### Tuning the Poisson's ratio of Pd8Mo (I4/mmm) by share of Pd replaced by Rh

The Poisson's ratio of Pd8Mo (I4/mmm) should reach 0.325 within 0.002. The share of Pd replaced by Rh is varied to find the point. Method: MACE-MPA-0, program: MACE. The choice is limited to 12.5, 62.5, 87.5 and 100 %. Runs at other settings are not possible.

Run 1, at 62.5 %: 0.302.
This is too low. One run does not show which way to go, so a second run is made at 87.5 %. It gives 0.286.
The last two points on a straight line give about 27 % for the target. The run goes to 12.5 %, the nearest option, and gives 0.326.
This is within the tolerance. The search ends here.